# Finding a crystal with a given effective hole mass among crystals of four elements

Here we search for an effective hole mass of 0.35 mₑ, within 0.07 mₑ, among 12 crystals of four elements. Candidates are calculated one at a time with PBE in VASP.

The table below lists the band gap for each candidate, taken from earlier calculations.

```
candidate    structure  band gap (eV)
LaLu2YO6        P4/mmm           2.07
Ga2In3BN6           Cm           0.39
Ba2Hf2SO5       I4/mmm           2.16
GaCuPCl     I2_12_12_1           0.89
Sc4ZrHfO10        Amm2           4.48
Y4AlGa3N8           Pm           1.00
LaYCu2O4          C2/m           2.56
Ca3Ti2SnO9        Amm2           2.50
TaNbH2O6            R3           2.43
Al3GaInAs5         R3m           0.33
Y6ScInN8          R-3m           0.44
BaTiH2S2          Pmm2           0.67
```

Earlier results for crystals of four elements show that those with a larger band gap mostly have a larger effective hole mass. We use this to guide the choice. Our first run is for LaYCu2O4, which gives 2.01 mₑ. That is too high, so the next candidate should have a smaller band gap: Al3GaInAs5, with 0.33 eV. It gives 0.14 mₑ. A straight line through the last two results puts the target at a band gap of about 0.58 eV. Of the remaining candidates, BaTiH2S2 (0.67 eV) comes nearest, and it gives 0.32 mₑ. We are within the tolerance now, so the search stops here with this crystal after three runs.